# Setting the biaxial strain in the (0001) plane to obtain a given strain normal to the plane for MnSe (NiAs type)

Calculations with PBE in the unnamed plane-wave code locate the biaxial strain in the (0001) plane at which the strain normal to the plane of MnSe (NiAs type) comes to 1.316 %, accepting a deviation of 0.100 %. We compute this quantity only at -2, -1, +1 and +2 %.

We start at +2 % and obtain −1.310 %. So far the value is too low. The known trend that a crystal that is stretched in a plane usually gets thinner across it points toward +1 %, and the run there produces −0.635 %. The straight line through the two most recent points crosses the target at roughly −1.9 %. Running at −2 %, as close as the settings allow, gives 1.367 %. With this value inside the tolerance around the target of 1.316 %, the search concludes.

The runs appear below in the sequence in which we performed them.

```
strain (%)	normal strain (%)
2	-1.310
1	-0.635
-2	1.367
```